The question was at which pressure W2MoS9 (Cmmm) would have a change in volume per atom of -2.66 %, to within 0.20 %. Calculations with PBE in SIESTA 5.4.2 were used to answer it. The only settings at which runs could be carried out were 1, 2, 3 and 4 GPa.

The first setting tried was 4 GPa, and the result was -5.18 %. The value from the first run was too low, and that run had been made at one end of the range of settings. This left only settings on one side, and of these 2 GPa was run next, giving -2.71 %. This was within the tolerance of the target, so the search ended.